**Setting the birefringence of HfTiO4 (P-42_1m) through the biaxial strain in the (001) plane**

We search for the biaxial strain in the (001) plane that brings the birefringence of HfTiO4 (P-42_1m) to 0.141 ± 0.001. All runs use PBEsol in VASP 6.6.1. Runs are possible only at -0.5, 0, +0.5 and +1 %.

We start at -0.5 %. The result is 0.136. The first run used a setting at one end of the range. Its result was too low. Only settings on one side remain, so the next run uses 0 %. It gives 0.141. This lies within the tolerance. The search stops here, after two runs.